Finding the share of Ge replaced by Si at which Ge2N2O (Cmc2_1) attains a chosen lattice parameter b

This section concerns the share of Ge replaced by Si needed for the lattice parameter b of Ge2N2O (Cmc2_1) to reach 5.6132 Å, within a tolerance of 0.0100 Å. I ran PBE calculations in VASP at successive settings. Calculations can be carried out only at the following settings: 0, 25, 50, 75 and 100 %.

I began at 25 % and obtained 5.7551 Å. The result is too high, but one point cannot show the direction of change, so I added a run at 75 %. This gave 5.6128 Å. The result agrees with the target within the tolerance, and the search was complete after two runs.